The question was which of 8 crystals of space group Fm-3m reaches a minimum direct gap of 1.621 eV within 0.040 eV, and we answered it by calculating one candidate at a time with vdW-DF in SIESTA 5.4.2. The crystal structures had been relaxed beforehand with r2SCAN. For each candidate the mean atomic mass was known beforehand, as the table shows.

```
candidate,mean atomic mass (u)
NbVAg2O6,46
K2TeI6,107
Tl2TeI6,144
Rb2TeI6,118
K2NbVO6,32
Na2NbVO6,29
Li2NbVO6,25
Cs2TeI6,128
```

In earlier results for crystals of space group Fm-3m, the minimum direct gap was mostly larger where the mean atomic mass was higher. The search uses this as a guide.

For Na2NbVO6, the first candidate, the minimum direct gap is 0.614 eV.

Since the result is too low, we chose Rb2TeI6, whose mean atomic mass is higher at 118 u, and obtained 1.589 eV.

This lies within the tolerance around the target of 1.621 eV, so this crystal is the one sought, found after two runs.